Task: tune the biaxial strain in the (001) plane until Pt (fcc) has a basal-plane Drude plasma energy of 8.775 eV, within 0.020 eV. All runs are PBEsol in the unnamed code. The available settings are limited to -3, -1.5, +1.5 and +3 %, and the answer must be sought among these.

Starting point -3 %, result 9.189 eV. Since the first run already used an extreme setting and its value was too high, the search can only move one way. -1.5 % is next and gives 9.055 eV. The linear estimate says about +1.6 %. We ran the nearest available setting, +1.5 %, and got 8.810 eV.

Still not there, though the direction is right. At +3 % we get 8.769 eV. Close enough to 8.775 eV, so we're done. By interpolation between runs, 8.775 eV exactly would sit at about +2.78 %.